### Screening crystals that contain sulfur by minimum direct gap

The task is to find, among 12 crystals that contain sulfur, a crystal whose minimum direct gap is 3.070 eV within 0.090 eV. Each candidate is calculated in turn with r2SCAN+D3(BJ), using VASP. Before these calculations, all structures were relaxed with a different method, PBEsol.

Each candidate comes with its mean atomic mass, which is already known:

| candidate | structure | mean atomic mass (u) |
|---|---|---|
| Be2Cd3TeS4 | I-4m2 | 61 |
| GaInS2 | Pmn2_1 | 62 |
| Cd4Se3S | Pm | 90 |
| Zn5SeS4 | Cm | 53 |
| Ba3SnS5 | I4/mcm | 77 |
| Mg3Te2S | P-3m1 | 60 |
| ZnS | wurtzite | 49 |
| Al2CS | P3m1 | 25 |
| MgCd5Se4S2 | P3m1 | 81 |
| MgS | rock salt | 28 |
| Zn2TeS | P3m1 | 73 |
| Cd5HgSe4S2 | P3m1 | 95 |

Earlier results hold a useful trend for crystals that contain sulfur. Their minimum direct gaps mostly fall as their mean atomic masses rise, so a higher mean atomic mass points to a smaller minimum direct gap, and this guides the choice.

We start with Cd5HgSe4S2 and obtain 0.591 eV.

The result is too low. With a lower mean atomic mass of 53 u, Zn5SeS4 is next and gives 2.501 eV.

Too low, so we move to a lower mean atomic mass. For ZnS, with 49 u, the result is 2.891 eV.

This is too low, so the next candidate has a lower mean atomic mass: MgS, at 28 u. It gives 4.730 eV.

The search ends without a match. From the results so far and the rule that guided the search, the wanted crystal should have a mean atomic mass between 28 u and 49 u. None of the untried candidates falls in that range. The closest result is that of ZnS, with 2.891 eV.